The question is at what biaxial strain in the (010) plane the volume per atom of TiPt4Si3 (Pm) reaches 15.701 Å³, to within 0.009 Å³. It is answered by calculations with MACE-MPA-0 in MACE 0.3.16. The set-up allows -2.4, -1.6, -0.8 and 0 % only, so any answer has to come from one of these.

Starting at -2.4 %, the result is 15.627 Å³. Because stretching a crystal usually gives it more volume, and the current value is too low, -1.6 % is the setting to try next. It gives 15.697 Å³. Inside the tolerance, so no further runs are needed. Two runs in all.